SrTiO3 (cubic perovskite): finding the biaxial strain in the (001) plane that gives the wanted density

For SrTiO3 (cubic perovskite), which biaxial strain in the (001) plane gives a density of 5.041 g/cm³? A result within 0.010 g/cm³ counts. We find out with PET-MAD-S 1.6 in UPET 0.3.1. Keep the available settings in mind. They are -1, 0, +1 and +2 %, and nothing in between.

Our first setting is 0 %. It gives 5.114 g/cm³. The last value was too high. Since stretching a crystal usually lowers its density, the right move is toward +1 %. The result there is 5.042 g/cm³. That is within the tolerance, so the search stops here.